At which strain along [100] under uniaxial stress does the band gap of TiGeO4 (Pmmm) reach 1.24 eV, to within 0.01 eV? Calculations with WC in FLEUR can answer that. The structures themselves come from an earlier relaxation with PBE. The calculations can only be run at a fixed set of settings: -2, -1, 0, +1 and +2 %.

At +2 %, the starting point, the result is 1.12 eV.

A shortfall at the very edge of the range tells us where not to look. The search therefore continues on the one remaining side with +1 %, which returns 1.18 eV.

A straight line through the last two runs reaches the target at about 0.0 %. The nearest available setting is 0 %, which gives 1.25 eV.

That meets the target within the tolerance, so no further runs are needed.